Among 11 crystals of space group P3m1 that contain sulfur, a crystal with a band gap of 0.5 eV, within 0.1 eV, was sought by calculating the band gap of one candidate after another with GLLB-SC in GPAW. The underlying structures are those obtained from an earlier relaxation with PBE+D3(BJ).

The mean atomic mass of each candidate is already known and is listed in the following table.

| candidate | mean atomic mass (u) |
|---|---|
| WMoTeS3 | 84 |
| CdPbSeS | 108 |
| TiSn2SeS5 | 58 |
| Ga4SeS3 | 57 |
| ZrSeS | 67 |
| HfSn3SeS7 | 70 |
| GaIn3Se2S2 | 80 |
| W3MoSe4S4 | 91 |
| HfSnS4 | 71 |
| Mo4Se7S | 81 |
| W2Mo2Se7S | 95 |

For crystals of space group P3m1 that contain sulfur, earlier calculations indicate that the band gap is mostly smaller where the mean atomic mass is higher. The search made use of this.

The first candidate is WMoTeS3, whose band gap comes out as 0.8 eV.

This is too high, so a crystal with a higher mean atomic mass is taken next: W3MoSe4S4, with a mean atomic mass of 91 u. It gives 1.2 eV.

With W3MoSe4S4, the result moved away from the target despite the rule of thumb, a sign that the mean atomic mass does not account for everything. Since the value exceeds the target, the next candidate is CdPbSeS, whose mean atomic mass is higher at 108 u. Its result is 0.4 eV.

This crystal is therefore the one that was sought, and the search ended there.